### Finding a crystal with a set density of states near the Fermi level among crystals that contain nickel

Which of 8 crystals that contain nickel has a density of states near the Fermi level of 0.258 states/eV per atom, within 0.020 states/eV per atom? Candidates are calculated one at a time, using rSCAN in Quantum ESPRESSO 7.5. The geometries are r2SCAN-relaxed.

Each candidate's mean atomic mass is listed below. No calculation is needed for it.

| candidate | mean atomic mass (u) |
|---|---|
| TiAlNiRu (P4mm) | 59 |
| Ni2RuSi6 (P-3m1) | 43 |
| NiS (NiAs type) | 45 |
| AlNi (CsCl type) | 43 |
| NiMo (P4/mmm) | 77 |
| NiSi2 (fluorite) | 38 |
| NbAlNiRu (P4mm) | 70 |
| TaAlNiRu (P4mm) | 92 |

Earlier results for crystals that contain nickel show a trend. Those with a higher mean atomic mass mostly have a higher density of states near the Fermi level. This guides the choice.

NbAlNiRu is calculated first. It gives 0.823 states/eV per atom.

That is too high. The next candidate has a lower mean atomic mass: NiSi2, at 38 u. It gives 0.270 states/eV per atom.

This is the crystal sought. The search ends after two runs.